# Searching tellurium-doped crystals for a chosen change in volume per atom

The question: which of 12 tellurium-doped crystals has a change in volume per atom of 1.331 %, within 0.060 %? The change in volume per atom is calculated with Stillinger-Weber in LAMMPS, for one candidate at a time.

The table shows the distance to the site's neighbours for every candidate, taken from earlier calculations.

| candidate | crystal structure | defect | mean distance to neighbours (Å) |
|---|---|---|---|
| ZnCdSeS | R3m | Te-doped, cell of 28 atoms | 2.65 |
| Cd6SeS5 | Cm | Te-doped, cell of 24 atoms | 2.71 |
| Zn3HgSe2S2 | Pmm2 | Te-doped, cell of 32 atoms | 2.60 |
| ZnS | R3m | Te-doped, cell of 30 atoms | 2.57 |
| CdS | zinc blende | Te-doped, cell of 32 atoms | 2.71 |
| Zn2CdSe3 | P3m1 | Te-doped, cell of 24 atoms | 2.62 |
| Cd4Se3S | Cm | Te-doped, cell of 32 atoms | 2.73 |
| Cd4Hg2Se5S | P3m1 | Te-doped, cell of 36 atoms | 2.75 |
| Cd3SeS2 | P3m1 | Te-doped, cell of 36 atoms | 2.72 |
| Cd5Se2S3 | R3m | Te-doped, cell of 30 atoms | 2.72 |
| CdSe | zinc blende | Te-doped, cell of 32 atoms | 2.75 |
| Cd3Hg3Se5S | P3m1 | Te-doped, cell of 36 atoms | 2.75 |

We use a rule from earlier results for tellurium-doped crystals. A larger distance to the site's neighbours usually comes with a smaller change in volume per atom. This guides the choice.

1. The first candidate is Te-doped Cd3Hg3Se5S. Its change in volume per atom comes out at 1.181 %.
2. A smaller distance to the site's neighbours should bring the value up. So we try Te-doped Cd4Se3S, at 2.73 Å. The result is 1.348 %.

This is the crystal we were looking for.